At which biaxial strain in the (0001) plane does CaAgGe (P-62m) have a density of states near the Fermi level of 0.564 states/eV per atom? A deviation of up to 0.004 states/eV per atom is accepted. The search uses vdW-DF-C09 calculations run in SIESTA. No runs can be made at settings other than 0, +0.5, +1 and +1.5 %.

The first setting is 0 %. It yields 0.507 states/eV per atom.

The first run used a setting at one end of the range. Its result was too low. Only settings on one side now remain. The next run uses +1 %. It gives 0.562 states/eV per atom.

The target of 0.564 states/eV per atom is met within the tolerance. The search stops here.